# The density of crystals that contain manganese: finding a suitable crystal

Our task is to find, among 9 crystals that contain manganese, a crystal whose density equals 6.48 g/cm³ within 0.10 g/cm³. Calculations with PBEsol in the unnamed plane-wave code are carried out for one candidate at a time.

We have at our disposal the mean atomic mass of each candidate, listed in the table below.

```
candidate    structure  mean atomic mass (u)
MnAlCo2        Heusler                  49.9
Ca2TiMn2O8        C2/m                  28.1
Mn3OF5             P-1                  30.6
LiDy4MnCd2        R-3m                 117.1
SrMnSO6           P312                  30.1
MnFeP2              Cm                  43.2
TiMnO4          Pmn2_1                  27.8
Sr2Mn2ZnBi3       I4mm                 122.2
TiMn2B6           R-3m                  24.7
```

The choice is guided by a tendency seen in earlier results for crystals that contain manganese: a higher mean atomic mass mostly goes with a higher density.

For Mn3OF5, the first candidate, the density is found to be 4.21 g/cm³. As the result is too low, we proceed to LiDy4MnCd2, whose mean atomic mass of 117.1 u is higher. The calculation gives 7.98 g/cm³. The value lies above the target, which points to a crystal with a lower mean atomic mass. For MnAlCo2, with 49.9 u, the result is 7.46 g/cm³. This is too high, so a crystal with a lower mean atomic mass is taken next: MnFeP2, with a mean atomic mass of 43.2 u. It gives 6.54 g/cm³. This crystal is therefore the one sought, and the search ends here.